## Which biaxial strain in the (100) plane brings TiSi2O6 (C2) to the target strain normal to the plane?

At which biaxial strain in the (100) plane does the strain normal to the plane of TiSi2O6 (C2) come to 0.41 %, within 0.05 %? We answer this with PBE calculations in SIESTA. Calculations are only available at the following settings: -1, -0.5, +0.5 and +1 %.

The first run, at +1 %, gives -0.51 %. With the value too low at this point, the physics helps: a crystal that is stretched in a plane usually gets thinner across it. Following that, the next setting is +0.5 %, which gave -0.29 %. A linear estimate based on the last two runs gives about -1.09 %. The closest available choice is -1 %, which yields 0.43 %. That is within the tolerance, so the search stops here.